The task is to find, among 11 point defects in crystals that contain arsenic, one with a change in volume per atom of 0.45 % to within 0.10 %. Candidates are calculated one by one with PBE in VASP.

For each candidate, the distance to the site's neighbours has already been calculated. The values are as follows.

| candidate | crystal structure | defect | mean distance to neighbours (Å) |
|---|---|---|---|
| Al3InAs3P | R3m | Se-doped, cell of 48 atoms | 2.59 |
| In2AsN | P3m1 | 5.56% Cd | 2.19 |
| K2NiAs2 | C2/c | Cu-doped, cell of 30 atoms | 2.49 |
| NaMgAs | P4/nmm | Se-doped, cell of 24 atoms | 3.09 |
| Ga2InAsP2 | I-4m2 | Te-doped, cell of 30 atoms | 2.73 |
| GaMo6As | Pm-3 | Sn-doped, cell of 32 atoms | 2.84 |
| Al3Ga2Sb4As | R3m | 16.7% Hg | 2.78 |
| Al2SbAs | P-4m2 | Pb-doped, cell of 32 atoms | 2.88 |
| AlGa3SbAs3 | P3m1 | Sn-doped, cell of 32 atoms | 2.69 |
| Ba4MgZnAs4 | I222 | 25% Cs | 3.58 |
| Cu4SbAs | P4mm | Ge-doped, cell of 24 atoms | 2.67 |

The choice is guided by earlier results for point defects in crystals that contain arsenic, in which a larger distance to the site's neighbours is mostly accompanied by a larger change in volume per atom.

1. Pb-doped Al2SbAs is taken first. Its change in volume per atom is 2.47 %.
2. The value lies above the target, so Cu-doped K2NiAs2, whose distance to the site's neighbours of 2.49 Å is smaller, is calculated next, giving 0.40 %.

With the target of 0.45 % met within the tolerance, the search ends here, after two runs, with this crystal.